# A target net spin moment per atom among crystals that contain gallium

The target is a net spin moment per atom of 1.266 μB, with a tolerance of 0.100 μB. We compute candidates from 9 crystals that contain gallium one after the other, using rSCAN in VASP. A relaxation with PBEsol precedes these calculations and fixes the structures.

The following table gives the density of states near the Fermi level of the candidates, as obtained in earlier calculations.

\begin{tabular}{lr}
\hline
candidate & DOS within 0.2 eV of the Fermi level (states/eV per atom) \\
\hline
GdGa (Cmcm) & 0.67 \\
Mn4AlGa3 (Pmmm) & 0.43 \\
GdGa (CsCl type) & 0.44 \\
Mn6GaSnC2 (P4/mmm) & 0.72 \\
AlGaCoPd (P4mm) & 0.31 \\
GdGa (R-3m) & 0.65 \\
VGa3 (Pm-3n) & 0.55 \\
Mn3Ga (I4/mmm) & 0.55 \\
Mn3GaCo3Ge (P4mm) & 0.80 \\
\hline
\end{tabular}

Earlier results indicate that, among crystals that contain gallium, the net spin moment per atom is mostly larger when the density of states near the Fermi level is higher. We let this guide the search.

The first candidate is AlGaCoPd, and its net spin moment per atom comes out as 0.223 μB.

The result lies below the target. We move to a higher density of states near the Fermi level and choose Mn4AlGa3 (0.43 states/eV per atom), which yields 1.326 μB.

The result lies within the tolerance. We take this crystal as the answer and end the search.